Adjusting the share of Sn replaced by Pb to obtain a chosen density for SiGeSn (Ima2)

This study searches for the share of Sn replaced by Pb that brings the density of SiGeSn (Ima2) to 4.864 g/cm³, to within 0.080 g/cm³, using vdW-DF-C09 calculations in SIESTA. Runs can be performed at 0, 25, 50, 75 and 100 %, and at no settings in between.

Starting from 0 %, the first result is 4.674 g/cm³. The opening run sat at one end of the available settings, and the value it produced was too low. The remaining candidates all lie on one side, so 25 % comes next. Its result is 5.073 g/cm³. Both neighbouring settings, 0 % and 25 %, miss the tolerance, although the target of 4.864 g/cm³ lies between their results. The search therefore reports 0 % as the closest, with 4.674 g/cm³. Interpolating linearly between the two results gives an estimate of about 12 %.